## Finding a crystal with a chosen volume per atom among crystals that contain scandium

Search over 10 crystals that contain scandium for a volume per atom of 12.7 Å³, within 0.1 Å³. One PBE calculation per candidate, run in VASP. The table lists the mean atomic mass, known beforehand, for each candidate.

| candidate | structure | mean atomic mass (u) |
|---|---|---|
| KScHf2O6 | P4/mmm | 53.7 |
| LiScF4 | R-3m | 21.3 |
| LuScGa2O6 | P-3m1 | 45.5 |
| Sc2ZrSiO7 | Cm | 29.2 |
| Ba2ScNbO6 | Pmm2 | 50.9 |
| ScInSi2O7 | C2 | 29.8 |
| Y2ScAlN4 | Cm | 38.2 |
| Sc3Al3Ga2N8 | Cm | 29.2 |
| Sc3AlN4 | Cmmm | 27.2 |
| Sc4Al6Ni6Ru | Im-3m | 46.8 |

For crystals that contain scandium, earlier results link mean atomic mass and volume per atom: where the mean atomic mass is higher, the volume per atom is mostly larger as well. This sets the order of the search. The first candidate is Ba2ScNbO6. Its volume per atom comes out as 14.5 Å³. Too high, so a crystal with a lower mean atomic mass is next: Y2ScAlN4 (mean atomic mass 38.2 u). It gives 12.7 Å³. This crystal is the one that was looked for, and the search ends.